Picking one of the crystals of space group I-4m2 by its minimum direct gap

Which of 14 crystals of space group I-4m2 has a minimum direct gap of 3.72 eV, within 0.10 eV? We calculate the minimum direct gap with PBEsol in GPAW, one candidate at a time.

Earlier calculations provide the mean nearest-neighbour distance of every candidate, as listed here.

```
candidate,mean nearest-neighbour distance (Å)
LaV2InO8,1.81
ScSnSe2I,2.73
Hf2TiSiO8,1.79
Ga2BAs3,2.30
ScPbSe2I,2.76
Hf2SiPbO8,1.88
AlIn2AsP2,2.48
NbSi2BiO8,1.74
LuTaO4,2.01
Ti2CO2,1.88
Cd2HgTe3,2.80
Al2InAsP2,2.42
Mg3Te2S,2.63
Sc2GeTe2Se2,2.77
```

For crystals of space group I-4m2, earlier results point to an opposite trend: a larger mean nearest-neighbour distance mostly means a smaller minimum direct gap. That trend guides our choice.

The search opens with LuTaO4, whose calculated minimum direct gap is 2.88 eV. That is too low, so next we take a crystal with a smaller mean nearest-neighbour distance: Hf2TiSiO8, whose mean nearest-neighbour distance is 1.79 Å. It gives 3.78 eV. That makes this crystal the one we wanted, and the search is done.